Finding the biaxial strain in the (0001) plane that gives Al7As5P2 (R3m) a target minimum direct gap

The aim is to find the biaxial strain in the (0001) plane that brings the minimum direct gap of Al7As5P2 (R3m) to 1.859 eV, within 0.010 eV. Each run is an LDA calculation in CP2K. Structural relaxation was done beforehand, with PBE. For reference, the available settings are -1, -0.5, 0, +0.5 and +1 %, and no others.

The search starts at 0 %, with a result of 1.813 eV. Since the result is too low and the direction is not yet known, the next run is at +0.5 %. It yields 1.762 eV. A linear estimate from the last two runs puts the target near -0.45 %. The closest setting that can be used is -0.5 %, and it gives 1.853 eV. This lies within the tolerance, so the search ends after three runs.